We determine, with MACE-MPA-0 calculations in MACE 0.3.16, the biaxial strain in the (100) plane that brings the strain normal to the plane of BaSrZr2O6 (Amm2) to −0.81 % within 0.20 %. The available settings are limited to -3, -1.5, +1.5 and +3 %.

The first run, at −3 %, gives 1.72 %. So far the value is too high. The next setting, −1.5 %, is chosen on the side indicated by the fact that a crystal that is stretched in a plane usually gets thinner across it, and it gives 0.84 %. The last two runs, joined by a straight line, point to about +1.3 %. At +1.5 %, the nearest available setting, the result is −0.83 %. This meets the target of −0.81 % within the tolerance, and no further runs are needed.